Finding the thickness of a film with (110) faces that gives Nb (bcc) a chosen mean nearest-neighbour distance

At which thickness of a film with (110) faces does the mean nearest-neighbour distance of Nb (bcc) reach 2.7609 Å, within 0.0040 Å? Calculations with ADP in LAMMPS answer this. The choice is limited to 6.9, 9.2, 11.5 and 13.8 Å, since runs are possible only there.

At 9.2 Å, the first run gives 2.7373 Å. A second run is needed to find the direction, as the value is too low. At 6.9 Å it gives 2.7014 Å. Wrong direction: the next run, at 13.8 Å on the other side, gives 2.7748 Å. Between 9.2 Å and 13.8 Å the target must be crossed, so 11.5 Å comes next. It gives 2.7613 Å. This is within the tolerance, so the search ends after four runs.